Using PBEsol in VASP, we calculate the net spin moment per atom of FeNi (C2/m) at several values of the thickness of a film with (001) faces until it reaches 1.795 μB, within 0.007 μB. Here the available settings are 4.3, 8.5, 12.8 and 17 Å, and results exist for no others.

A first calculation at 12.8 Å yields 1.667 μB.

The value is below the target, but one run alone does not show the direction, so we try 4.3 Å next and obtain 1.794 μB.

Since this lies within the tolerance of the target value, we stop here, having made two runs in total.